# A search for a wanted minimum direct gap among crystals that contain lithium

This search covers 12 crystals that contain lithium. The target minimum direct gap is 0.6 eV, with a tolerance of 0.1 eV. One candidate at a time is calculated with r2SCAN, using the unnamed plane-wave code. The table below gives the formation energy for each candidate. These values come from earlier calculations.

\begin{tabular}{lrr}
\hline
candidate & structure & formation energy (eV/atom) \\
\hline
LiGaSnS4 & I-4 & -0.881 \\
Li2CdSiSe4 & I-4 & -0.967 \\
Li3N & ReO3 type & -0.440 \\
CsLiTaNbO6 & R3m & -2.639 \\
Li2NbSbO6 & P4/m & -2.190 \\
Li4HN & I4\_1/a & -0.459 \\
LiAlTe2 & P3m1 & -0.706 \\
LiGe2BiO6 & P4/mmm & -1.576 \\
LiRePb2O6 & Fm-3m & -1.645 \\
LiTa2HO6 & R3 & -2.509 \\
K3Li3Bi2 & P-6m2 & -0.400 \\
NaLiCu2S2 & Immm & -0.754 \\
\hline
\end{tabular}

Among crystals that contain lithium, a higher formation energy mostly goes with a smaller minimum direct gap. Earlier results show this. We use it to choose the next candidate.

1. The search begins with NaLiCu2S2, which gives 2.1 eV.
2. The value lies above the target. So the next candidate should have a higher formation energy. We take K3Li3Bi2, whose formation energy is -0.400 eV/atom. The result is 0.6 eV.

This crystal meets the target within the tolerance. No further candidates are needed.